The question is which of 8 crystals of space group R-3m reaches a density of 7.83 g/cm³, with a tolerance of 0.10 g/cm³. Candidates are calculated individually with PBEsol in VASP.

The mean atomic mass is already known for every candidate and is listed below.

```
candidate  mean atomic mass (u)
HfZnN2                    67.97
Sr2SO                     55.82
In3Cu                    102.00
Na5CuSb2                  52.75
NaSbSe2                   75.67
GdYP2                     77.03
Sc4Te3                    80.37
PrZnPO                    63.32
```

For crystals of space group R-3m, earlier results link a higher mean atomic mass with a higher density in most cases. Candidates are picked on that basis.

The first candidate is Na5CuSb2, with a density of 3.34 g/cm³.

The result is too low, so the next candidate has a higher mean atomic mass: Sc4Te3, at 80.37 u. It gives 5.34 g/cm³.

To bring the value up, In3Cu is calculated next, with a higher mean atomic mass of 102.00 u. It yields 7.86 g/cm³.

With this result the target of 7.83 g/cm³ is met, and the search stops after three runs.